The aim is to find the pressure at which CrTeO6 (P4mm) has a mean nearest-neighbour distance of 1.72 Å, within 0.01 Å. Method: PET-MAD-S 1.6 in UPET. Calculations can be done at 0, 5, 10 and 20 GPa and at no other setting.

A run at 0 GPa yields 1.76 Å. 10 GPa comes next, because pressure usually brings the atoms closer together and the value so far is too high. It gives 1.74 Å. A straight line through the last two runs reaches the target at about 20.0 GPa. The nearest available setting is 20 GPa, which gives 1.72 Å. This meets the target of 1.72 Å within the tolerance, and the search ends after three runs.